Looking for a target electron affinity among films that contain arsenic

Which of these 13 films that contain arsenic reaches an electron affinity of 4.289 eV (within 0.040 eV)? We check one candidate after another with LDA calculations in CP2K. All geometries were relaxed with PBEsol beforehand.

Earlier calculations give the band gap for each candidate:

| candidate | crystal structure | film | band gap (eV) |
|---|---|---|---|
| Al2GaIn3As3P3(010) | Cm | 6.1 Å | 0.4 |
| AlAs(10-10) | wurtzite | 6.9 Å | 1.6 |
| AlInSbAs(11-20) | R3m | 3.9 Å | 1.0 |
| Al2In2AsN3(010) | Cm | 5.3 Å | 0.5 |
| PbSbAsO6(11-20) | P312 | 5.1 Å | 2.7 |
| Al4AsP3(11-20) | R3m | 9.8 Å | 0.8 |
| GaIn2As3(11-20) | P3m1 | 4.2 Å | 1.5 |
| Al2GaBSb2As2(010) | Cm | 10.0 Å | 0.7 |
| AlB3As2P2(010) | Cm | 3.4 Å | 1.3 |
| Al4InAs2P3(100) | Imm2 | 6.0 Å | 0.2 |
| GaInAsN(11-20) | P3m1 | 7.5 Å | 0.5 |
| Al2Ga3Sb3As2(010) | Cm | 8.4 Å | 0.8 |
| Ga2AsP(001) | C2/m | 6.7 Å | 0.6 |

For films that contain arsenic, earlier results suggest that the band gap and the electron affinity tend to move in opposite directions: a larger band gap mostly means a smaller electron affinity. That guides which candidate to try.

The first candidate, GaInAsN(11-20), gives 4.703 eV.

That is too high, so we pick a crystal with a larger band gap next: AlB3As2P2(010), whose band gap is 1.3 eV. It gives 4.256 eV.

This one is close enough to 4.289 eV: AlB3As2P2(010) gives 4.256 eV. That makes two runs altogether.